Among crystals of 5 elements: a crystal with a target band gap

Which of 10 crystals of 5 elements has a band gap of 0.62 eV, within 0.07 eV? This is found by calculations with PBEsol+D3 in GPAW, one candidate at a time. Relaxation of the structures was done beforehand, with r2SCAN+D3(BJ). Known values of mean atomic mass are given for all candidates in the following table.

| candidate | structure | mean atomic mass (u) |
|---|---|---|
| ZnH10C10I4N2 | P2_1/c | 27 |
| CuSiH12N2O6 | P-1 | 10 |
| ZnH10C10Br4N2 | P2_1/c | 20 |
| Bi3SbTeSe3S2 | Cm | 118 |
| ZnH10C10N2Cl4 | P2_1/c | 14 |
| CuPbH12N2O6 | P-1 | 18 |
| ZnH10C10N2F4 | P2_1/c | 11 |
| GaIn3Te2SeS | P3m1 | 98 |
| CuGeH12N2O6 | P-1 | 12 |
| H2C6S2I2O | P-1 | 31 |

Earlier results for crystals of 5 elements show that those with a higher mean atomic mass mostly have a smaller band gap. This is used to guide the choice. For GaIn3Te2SeS, taken first, a band gap of 0.19 eV is found. The result is too low. A lower mean atomic mass is therefore sought. H2C6S2I2O is chosen (31 u), and it gives 0.00 eV. For H2C6S2I2O, the value moved the wrong way. The mean atomic mass is therefore not the only factor. The search goes on. The next candidate is CuSiH12N2O6, selected for its lower mean atomic mass of 10 u, since the previous value was too low. Its result is 0.59 eV. The crystal sought has therefore been found.